Biaxial strain in the (001) plane as a means of setting the strain normal to the plane of TiTa2Nb2N5 (C2/m)

The aim is to find the biaxial strain in the (001) plane that brings the strain normal to the plane of TiTa2Nb2N5 (C2/m) to 0.4 % with a tolerance of 0.1 %. Calculations are carried out at the PBE level in VASP. No settings other than -1, -0.5, +0.5 and +1 % were included in the calculations.

The search begins at +1 %, where the value is -0.7 %. The result to date is too low. It is established that a crystal that is stretched in a plane usually gets thinner across it, so the search continues with +0.5 %, for which a value of -0.4 % is obtained. From a linear estimate through the last two points, the target should lie at roughly -0.83 %. At -1 %, the closest available setting, we obtain 0.8 %. A linear estimate from the two latest runs gives approximately -0.50 %. Running at the nearest available setting, -0.5 %, yields 0.4 %. Agreement with 0.4 % is thus achieved within the tolerance, concluding the search after four runs.

The runs are tabulated below in the order in which they were made.

```
strain (%)	normal strain (%)
1	-0.7
0.5	-0.4
-1	0.8
-0.5	0.4
```